Sought: the pressure that gives SiGe2SnO8 (P3) an effective hole mass of 2.69 mₑ ± 0.05 mₑ. Method: PBE. Program: VASP. Calculations are available only at 0, 5, 10 and 15 GPa.

Run 1: 0 GPa, result 2.83 mₑ.
The value from the first run, taken at the outermost setting, was too high. This left one side of the range open, and 10 GPa was tried next, with the result 1.77 mₑ.
The target lies between the results at 0 GPa and 10 GPa, so the next run is at 5 GPa, between the two. It gives 2.59 mₑ.
The search ends without a match. Settings 0 GPa and 5 GPa are neighbours and their results enclose 2.69 mₑ, yet both fall outside the tolerance. Closest: 5 GPa, 2.59 mₑ. Interpolated setting for the target: about 2.9 GPa.